### Finding the strain along [100] under uniaxial stress at which LaYAl2O6 (I-42m) reaches a target volume per atom

For LaYAl2O6 (I-42m), which strain along [100] under uniaxial stress brings the volume per atom to 10.34 Å³, within 0.01 Å³? We calculate it with PET-MAD-S 1.6, using UPET 0.3.1. Only -3.6, -2.4, -1.2 and 0 % are possible settings for a run here.

We start at -1.2 % and get 10.41 Å³. So far the result is too high. The physics helps here: stretching a crystal usually gives it more volume. Following that, we run -2.4 % and obtain 10.34 Å³. That is within the tolerance, so the search stops here.